Density of Ba2ZrTiO6 (P4/mmm) as a function of strain along [110] under uniaxial stress

Goal: find the strain along [110] under uniaxial stress at which Ba2ZrTiO6 (P4/mmm) has a density of 6.065 g/cm³, within 0.007 g/cm³. We use rigid-ion Morse calculations in LAMMPS. The data set covers -1.5, 0, +1.5 and +3 % and no other settings.

The search begins at 0 %, with a result of 6.111 g/cm³. The current value is too high. The next setting is +3 %, because stretching a crystal usually lowers its density. The result is 6.020 g/cm³. By a straight line through the last two points, the target lies at about +1.5 %. Nearest setting: +1.5 %. Result: 6.066 g/cm³. This matches the target of 6.065 g/cm³ within the tolerance. The search stops after three runs.

The following table gives every run in order.

| strain (%) | density (g/cm³) |
|---|---|
| 0 | 6.111 |
| 3 | 6.020 |
| 1.5 | 6.066 |